Using MS2 in VASP, we calculated the effective electron mass for one candidate at a time in order to find which of 8 crystals of space group P4/mmm reaches 0.311 mₑ within 0.010 mₑ. Prior to these calculations, all structures were relaxed with PBEsol.

The table below gives the minimum direct gap of every candidate as known from previous calculations.

| candidate | minimum direct gap (eV) |
|---|---|
| Mg2HfTiO6 | 1.4 |
| BaSrZr2O6 | 3.9 |
| Ba2HfTiO6 | 2.8 |
| BaHf2PbO6 | 3.8 |
| Sr2HfTiO6 | 2.9 |
| Sr2TiPbO6 | 2.0 |
| HfTiPb2O6 | 2.3 |
| BaCaHf2O6 | 4.2 |

Earlier data for crystals of space group P4/mmm suggest that the minimum direct gap and the effective electron mass vary together: where the minimum direct gap is larger, the effective electron mass is mostly larger as well. The choice of candidates followed this pattern.

1. The initial candidate was BaCaHf2O6, whose effective electron mass came out at 0.473 mₑ.
2. The result lies above the target. The next candidate, BaHf2PbO6, has a smaller minimum direct gap (3.8 eV) and gave 0.800 mₑ.
3. BaHf2PbO6 did not follow the expected trend and moved the result away from the target. Since the minimum direct gap evidently does not account for everything, further candidates were calculated. With the result above the target, the search moved to Sr2TiPbO6, whose minimum direct gap is smaller at 2.0 eV, and obtained 0.308 mₑ.

As the value lies within the tolerance, this is the crystal sought, found after three runs.